# Dependence of the volume per atom of Ag (fcc) on share of Ag replaced by Pd

For Ag (fcc), the share of Ag replaced by Pd that gives a volume per atom of 17.2 Å³ within 0.1 Å³ is determined with MACE-MPA-0, using MACE. Runs are restricted to 0, 25, 50, 75 and 100 %.

The search is started at 50 %, where 16.7 Å³ is obtained. This is too low, and one run does not show which way to go, so a second run is made at 25 %. It gives 17.2 Å³. The target of 17.2 Å³ is thereby met within the tolerance. No further runs are needed.